Using PBEsol in SIESTA, the band gap of YSc2InO6 (R32) is calculated at several values of the pressure until it comes to 2.29 eV, within 0.01 eV. The calculations are limited to 0, 4, 8 and 16 GPa, and no other settings are possible.

A first calculation at 0 GPa gives 2.24 eV. First run: extreme setting, value too low. Only the settings on one side remain, so 4 GPa comes next. Result: 2.27 eV.

From the last two results, a straight line meets the target at roughly 6.7 GPa. The run at 8 GPa, the closest available, gives 2.29 eV. This is within the tolerance, so the search stops here.